# Finding the biaxial strain in the (0001) plane that gives GaAlAs2 (P3m1) the wanted density

Here's a search for the biaxial strain in the (0001) plane at which GaAlAs2 (P3m1) has a density of 4.24 g/cm³ (tolerance 0.01 g/cm³). All runs are r2SCAN, done in VASP 6.6.1. We can only run at 0, +1.2, +2.4 and +3.6 %, which means the closest match among those is the best we can report.

At 0 %, the first calculation comes out at 4.49 g/cm³. The value so far is too high. Since stretching a crystal usually lowers its density, the next setting to try is +1.2 %, which gave 4.40 g/cm³. Drawing a straight line through the last two results puts the target at roughly +3.3 %. The closest available setting, +3.6 %, gives 4.23 g/cm³. That sits within the tolerance of the target, so no further runs are needed. Total: three runs.

Here are all the runs described above, in the order I ran them:

```
strain (%)  density (g/cm³)
0                      4.49
1.2                    4.40
3.6                    4.23
```